The question is which of 11 crystals of space group Imm2 has a maximum zone-centre phonon frequency without LO shift of 882.0 cm⁻¹, to within 10.0 cm⁻¹. To answer it, we calculate the maximum zone-centre phonon frequency without LO shift candidate by candidate, using PBE in GPAW. From earlier calculations we already know the bulk modulus of each candidate. Here they are:

```
candidate   bulk modulus (GPa)
TiNbP2                     160
BeCd2Se2S                   56
Ga2InSb3                    42
Si3Ge2Sn                    68
SiC                        183
ZnHg2Te3                    38
GaIn2Sb2As                  42
AlGaInAs3                   59
Al3SbAs2                    60
Si2Ge3Sn                    64
TaNbSb2                    132
```

To choose well, we use what earlier results show for crystals of space group Imm2, namely that a higher bulk modulus mostly comes with a higher maximum zone-centre phonon frequency without LO shift. We start with Si3Ge2Sn. Its maximum zone-centre phonon frequency without LO shift comes out as 440.8 cm⁻¹. The value is below the target. We move to a higher bulk modulus and pick SiC, with 183 GPa, which gives 886.0 cm⁻¹. This crystal matches the target of 882.0 cm⁻¹, so we are done after two runs.